## Crystals that contain tantalum: looking for a given density of states near the Fermi level

Using vdW-DF in SIESTA 5.4.2, we calculate the density of states near the Fermi level of candidates from a set of 11 crystals that contain tantalum, one at a time, until one lies within 0.040 states/eV per atom of 0.635 states/eV per atom. The table below lists the mean nearest-neighbour distance of each candidate, taken from earlier calculations.

| candidate | structure | mean nearest-neighbour distance (Å) |
|---|---|---|
| TaCo3 | Cu3Au type | 2.600 |
| HfTaC2 | P-4m2 | 2.130 |
| TaZnO3 | cubic perovskite | 2.173 |
| ZrTa3C4 | R-3m | 2.270 |
| ScTa5 | P-62m | 2.961 |
| TaW2Mo | F-43m | 2.799 |
| Ta2Se5 | Cmmm | 2.552 |
| Ta2S5 | Cmmm | 2.410 |
| TaNb | P2_1/m | 2.869 |
| TaVW2 | Pmmm | 2.770 |
| TaNbW2 | F-43m | 2.827 |

For crystals that contain tantalum, earlier results suggest that the mean nearest-neighbour distance and the density of states near the Fermi level rise together: a larger mean nearest-neighbour distance mostly means a higher density of states near the Fermi level. The choice of candidate follows this rule.

1. The search begins with ZrTa3C4. Its density of states near the Fermi level is 0.298 states/eV per atom.
2. The value is below the target, so we go to a larger mean nearest-neighbour distance. Ta2Se5, with 2.552 Å, gives 0.699 states/eV per atom.
3. Since the result is too high, the next candidate should have a smaller mean nearest-neighbour distance. We take Ta2S5 (2.410 Å) and get 0.618 states/eV per atom.

This is the crystal we were looking for, so the search stops here.